Target: an ionisation energy of 5.007 eV, within 0.020 eV. Candidates: 8 films with (11-20) faces that contain phosphorus. I calculate them one by one with PBE+D3, in SIESTA. Before computing the values, I relaxed the structures with PBE. The band gap of every candidate is already known from earlier calculations. I list them here.

```
candidate,crystal structure,film,band gap (eV)
Ga5As3P2(11-20),R3m,8.0 Å,1.20
InBSbP(11-20),P3m1,5.9 Å,0.31
GaInAsP(11-20),P3m1,4.1 Å,1.93
Al5As4P(11-20),R3m,4.0 Å,2.06
Al2AsP(11-20),R3m,7.9 Å,1.29
AlInP2(11-20),R3m,8.1 Å,1.52
AlIn4As4P(11-20),R3m,8.6 Å,1.15
Al3As2P(11-20),P3m1,8.0 Å,1.24
```

Previous results for films with (11-20) faces that contain phosphorus link band gap and ionisation energy. Those with a larger band gap mostly have a higher ionisation energy, and I choose on that basis. I start with GaInAsP(11-20). Its ionisation energy comes out at 5.390 eV. That is above the target. Next is Ga5As3P2(11-20), with a smaller band gap of 1.20 eV. Result: 5.005 eV. That matches 5.007 eV, so the search ends here.